## A search of crystals that contain silicon by minimum direct gap

Which of 12 crystals that contain silicon has a minimum direct gap of 2.223 eV, within 0.200 eV? To find out, I calculated the minimum direct gap for one candidate at a time. I used BLYP in VASP 6.6.1. Earlier calculations give the formation energy for every candidate. We collect them in the following table.

| candidate | structure | formation energy (eV/atom) |
|---|---|---|
| SiGe | P3m1 | 0.03 |
| SiO2 | P6_222 | −2.88 |
| ZrSiC2 | R3m | −0.13 |
| TiSiC2 | P-4m2 | −0.20 |
| TiSiC2 | R3m | −0.24 |
| SiO2 | C222_1 | −2.90 |
| SiO2 | rutile | −2.57 |
| HfSiC2 | R3m | −0.18 |
| GeSiC2 | R3m | 0.09 |
| Zr3Si3N8 | R-3m | −0.88 |
| SiO2 | fluorite | −1.46 |
| SiO2 | P3_221 | −2.88 |

Earlier results for crystals that contain silicon show a trend. Those with a higher formation energy mostly have a smaller minimum direct gap. We use this to guide the choice.

1. The search begins with Zr3Si3N8. Its minimum direct gap is 1.629 eV.
2. The value lies below the target. A crystal with a lower formation energy is therefore next. This is SiO2 (fluorite), at −1.46 eV/atom. The result is 2.131 eV.

The result lies within the tolerance. This crystal is the answer, found after two runs.